Aim: find the pressure at which MgSnBi2O6 (Cm) has a lattice parameter c of 8.006 Å, within 0.008 Å. Calculations with PET-MAD-S 1.6 in UPET. Settings that can be run are limited to 0, 2.5, 5 and 7.5 GPa.

Run 1, at 7.5 GPa, gives 7.959 Å. So far the value is too low. The next run uses 5 GPa, chosen because pressure usually shortens the lattice parameters. It gives 8.007 Å. The target was 8.006 Å, and this result is within tolerance. Done. Interpolation between runs puts exactly 8.006 Å at about 5.05 GPa.